### Search among crystals that contain rubidium for a wanted formation energy

Calculations with optB88-vdW (CP2K 2026.2) were run on one candidate after the other to find which of 8 crystals that contain rubidium has a formation energy of −1.20 eV/atom, with a tolerance of 0.07 eV/atom. Earlier calculations provide the mean nearest-neighbour distance of each candidate, as given in the table below.

```
candidate,structure,mean nearest-neighbour distance (Å)
RbBiS2,R-3m,3.009
CsRb3H4,Pm-3m,3.039
RbAuI3,C2/m,2.908
Cs3RbH4,Pm-3m,3.134
CsRbNaYCl6,F-43m,2.858
RbLaS2,R-3m,3.036
Rb3Sr,Cu3Au type,4.805
RbAuCl4,P2_1/c,2.491
```

Among crystals that contain rubidium, a larger mean nearest-neighbour distance has mostly gone with a higher formation energy in earlier results, and the choice of candidates follows this trend.

1. To begin, Cs3RbH4 is taken, giving a formation energy of −0.30 eV/atom.
2. As the value is above the target, RbAuCl4 is chosen next for its smaller mean nearest-neighbour distance of 2.491 Å, and it gives −1.17 eV/atom.

This matches −1.20 eV/atom within the tolerance, and the search ends with this crystal.